Target: a mean nearest-neighbour distance of 2.486 Å ± 0.001 Å for AlInAs2 (R3m), by adjusting the strain along [0001] under uniaxial stress. Calculations: PBEsol, VASP. Runs are only possible at the settings -3.6, -2.4, -1.2 and 0 %.

The first run, at -1.2 %, gives 2.499 Å. The current result is too high, and stretching a crystal usually moves its atoms apart. The search therefore moves to -3.6 % and obtains 2.485 Å. This matches the target of 2.486 Å within tolerance. The search stops after two runs.